The pressure at which HfO2 (P4_2/nmc) reaches a given maximum zone-centre phonon frequency without LO shift

Let us ask at what pressure the maximum zone-centre phonon frequency without LO shift of HfO2 (P4_2/nmc) equals 685.1 cm⁻¹, allowing a tolerance of 1.0 cm⁻¹. The answer comes from calculations with r2SCAN, made in the unnamed plane-wave code. We are restricted to the settings 0, 2, 4 and 8 GPa, since these are the only ones for which calculations can be run.

Starting at 0 GPa, we find 675.8 cm⁻¹.

The first run used a setting at one end of the available range, and its value came out too low. Only the settings on one side of it therefore remain, and the next is 4 GPa, which gives 687.3 cm⁻¹.

With the target between the values at 0 GPa and 4 GPa, the next step is 2 GPa, lying between these two. It yields 681.8 cm⁻¹.

Between the results for 2 GPa and 4 GPa, which are neighbours among the available settings, lies the target of 685.1 cm⁻¹. Neither result falls within the tolerance, so no setting satisfies the search. The nearer is 4 GPa, giving 687.3 cm⁻¹, and a straight line between the two results would reach the target at about 3.2 GPa.